# Biaxial strain in the (111) plane as a handle on the volume per atom of BAs (zinc blende)

Let's find, for BAs (zinc blende), the biaxial strain in the (111) plane at which the volume per atom is 13.74 Å³, allowing 0.06 Å³ either way. The calculations are done with PBE in CP2K 2026.2. Before guessing, remember that the setting can only be -2.4, -1.2, 0, +1.2 and +2.4 %, because those are the runs we are able to do.

The first run, at +2.4 %, gives 14.62 Å³. With the value too high, and given that stretching a crystal usually gives it more volume, the next setting to try is 0 %. It gives 14.01 Å³. A straight line through the last two runs hits the target at about -1.1 %. The nearest available setting is -1.2 %, and there we get 13.71 Å³. That is within the tolerance, so we stop.

Below is every run from the steps above, kept in the order they happened.

| strain (%) | volume per atom (Å³) |
|---|---|
| 2.4 | 14.62 |
| 0 | 14.01 |
| -1.2 | 13.71 |